One at a time, 8 crystals that contain lanthanum are calculated with vdW-DF in SIESTA 5.4.2 until one has a minimum direct gap of 3.4 eV, within 0.1 eV.

The candidates, with their known mean atomic mass:

| candidate | structure | mean atomic mass (u) |
|---|---|---|
| LaAuSe2 | Pnnm | 123.46 |
| KLaHf2O6 | I-42m | 63.10 |
| LaAlO3 | I4/mcm | 42.78 |
| LaScO3 | I4/mcm | 46.37 |
| LaLuO3 | I4/mcm | 72.38 |
| LaGaO3 | I4/mcm | 51.33 |
| LaSO | Cmce | 62.32 |
| LaAlO3 | cubic perovskite | 42.78 |

For crystals that contain lanthanum, earlier results link a higher mean atomic mass with a smaller minimum direct gap in most cases. That trend steers the choice of candidate. For LaSO, the first candidate, the minimum direct gap is 2.0 eV. Since the value is too low, LaAlO3 (cubic perovskite) is chosen for its lower mean atomic mass of 42.78 u. Its result is 3.8 eV. A straight line through the two latest results meets the target at a mean atomic mass of about 47.12 u. LaScO3 (46.37 u) is the nearest still untried, and it gives 3.4 eV. Having found the crystal that meets the target, the search stops after three runs.